The aim of this series is to determine at which share of O replaced by S the formation energy of Zn5CdO6 (P3m1) reaches -0.979 eV/atom, within 0.050 eV/atom. Calculations with LDA in VASP 6.6.1 are used to answer this. The available settings are limited to 0, 33.3, 50, 83.3 and 100 %, and calculations at intermediate values are not possible.

The initial run was made at 33.3 % and produced -1.244 eV/atom. The result lies below the target. Since one run alone does not indicate the direction of change, a further calculation was performed at 0 %. It gave -1.612 eV/atom.

A linear estimate from the last two results places the target at about 57 %. The run was made at 50 %, the closest setting available, and yielded -1.124 eV/atom. As the last step did not go far enough, though in the right direction, the next setting was 83.3 %. It produced -0.896 eV/atom. The search ends without a setting that satisfies the tolerance. The target of -0.979 eV/atom falls between the results for the adjacent settings 50 % and 83.3 %, and both remain outside the tolerance. Of these, 83.3 % comes closest, giving -0.896 eV/atom. A straight line between the two results would reach the target at about 71 %.

The runs described above are listed below in the order in which they were carried out.

\begin{tabular}{lr}
\hline
share replaced (\%) & formation energy (eV/atom) \\
\hline
33.3 & -1.244 \\
0 & -1.612 \\
50 & -1.124 \\
83.3 & -0.896 \\
\hline
\end{tabular}